The mean nearest-neighbour distance of SiC (zinc blende) as a function of biaxial strain in the (001) plane

The question here: at what biaxial strain in the (001) plane does the mean nearest-neighbour distance of SiC (zinc blende) reach 1.8674 Å, within 0.0010 Å? We answer it with PET-OMAD-S calculations in UPET 0.3.1. Only the settings -3.6, -2.4, -1.2 and 0 % can actually be computed here.

Our first calculation is at 0 %, and it gives 1.8872 Å. We are too high at the moment. Recall that stretching a crystal usually moves its atoms apart. Following that, we try -2.4 % next, which gives 1.8680 Å. This is within the tolerance, and no further runs are needed.